Among 10 single layers that contain oxygen, which one has an in-plane Young's modulus of 18.32 N/m? The tolerance is 4.00 N/m. Candidates are calculated one after another with SevenNet-l3i5 in SevenNet.

The candidates and their mean nearest-neighbour distances, known from earlier calculations, are shown in the table below.

```
candidate  mean nearest-neighbour distance (Å)
GaInO2                                  2.0614
SnO2                                    2.1258
Cd5SnO6                                 2.2030
PbO2                                    2.2405
PtO2                                    2.0575
Ba5SnO6                                 2.4103
HfO2                                    2.1109
SnPb5O6                                 2.2917
IrO2                                    2.0162
Sr5SnO6                                 2.3128
```

Within single layers that contain oxygen, the mean nearest-neighbour distances and in-plane Young's moduli from earlier results mostly move in opposite directions. A larger mean nearest-neighbour distance thus points to a lower in-plane Young's modulus. This guides which candidate is tried next.

We start with PtO2. The calculation gives 127.16 N/m. The value is above the target. The next candidate needs a larger mean nearest-neighbour distance. Ba5SnO6 has 2.4103 Å and gives 19.83 N/m. The tolerance is met by this crystal. The search took two runs in total.